## Screening crystals that contain lead by Fermi velocity

The question: which of 10 crystals that contain lead has a Fermi velocity of 8.65 ×10⁵ m/s, within 0.30 ×10⁵ m/s? The Fermi velocity is calculated with PBEsol in VASP, one candidate at a time. Earlier calculations give the mean nearest-neighbour distance of each candidate. The table lists these values.

```json
[
  {"candidate": "ThPb", "structure": "I4_1/amd", "mean nearest-neighbour distance (Å)": 3.2889},
  {"candidate": "MgPb", "structure": "C2/m", "mean nearest-neighbour distance (Å)": 3.1207},
  {"candidate": "TaGe2Pb", "structure": "P-4m2", "mean nearest-neighbour distance (Å)": 2.5769},
  {"candidate": "MoSnPbC", "structure": "Pmm2", "mean nearest-neighbour distance (Å)": 2.2935},
  {"candidate": "HgPbSeS", "structure": "P4/mmm", "mean nearest-neighbour distance (Å)": 2.8726},
  {"candidate": "TaGe2Pb", "structure": "Pmm2", "mean nearest-neighbour distance (Å)": 2.6393},
  {"candidate": "SnPbSbCl", "structure": "Amm2", "mean nearest-neighbour distance (Å)": 2.9931},
  {"candidate": "MnCo2Pb", "structure": "Heusler", "mean nearest-neighbour distance (Å)": 2.6009},
  {"candidate": "PbBi", "structure": "WC type", "mean nearest-neighbour distance (Å)": 3.4165},
  {"candidate": "CdPb", "structure": "R-3m", "mean nearest-neighbour distance (Å)": 3.2875}
]
```

Earlier results for crystals that contain lead show a trend. Those with a larger mean nearest-neighbour distance mostly have a higher Fermi velocity. We use this to guide the choice. We start with PbBi. The result is 11.51 ×10⁵ m/s. Above the target, so we move to a smaller mean nearest-neighbour distance. MgPb (3.1207 Å) yields 9.35 ×10⁵ m/s. Drawing a straight line through the last two results gives about 3.0248 Å for the mean nearest-neighbour distance. Of those left, SnPbSbCl (2.9931 Å) is nearest: 7.04 ×10⁵ m/s. The search ends here without a match. From the results so far and the rule that guided the search, the wanted crystal should have a mean nearest-neighbour distance between 2.9931 Å and 3.1207 Å. None of the untried candidates has a mean nearest-neighbour distance in that range. The closest result was that of MgPb, at 9.35 ×10⁵ m/s.